The question was which of these 13 crystals of four elements reaches an isotopically pure lattice thermal conductivity at 300 K of 4.28 W/(m K), give or take 1.00 W/(m K). I worked through them one by one with PET-OMAD-S in UPET. Here is the Debye temperature for each candidate, taken from earlier calculations:

```
candidate,elastic Debye temperature (K)
Sc2GaIn2N5 (R-3m),540.74
Mg2Zn2CdS5 (I-4m2),302.49
Al2GaAs2P (I-4m2),372.73
Zn2AlAgSe4 (I-42m),249.79
ScAl2InN4 (P2/m),766.94
ScAl2GaN4 (P2/m),866.65
ZnCdHgSe3 (Imm2),188.85
Mg3ZnSn2O8 (R-3m),572.67
CdHgTeSe (Pmm2),145.05
Cd2HgSeS2 (Imm2),178.01
In4SbAsP2 (I-42m),240.45
Mg2AlAgSe4 (I-42m),225.44
Al2Ga4As3P3 (P3m1),365.01
```

For crystals of four elements, previous results suggest that a higher Debye temperature tends to mean a higher isotopically pure lattice thermal conductivity at 300 K, and I picked candidates accordingly.

1. The first crystal I calculated was Mg3ZnSn2O8, which gave 16.82 W/(m K).
2. The result exceeded the target, and a candidate with a lower Debye temperature was chosen, Zn2AlAgSe4 at 249.79 K. This gave 3.82 W/(m K).

That makes this the crystal I was after, matching 4.28 W/(m K) closely enough.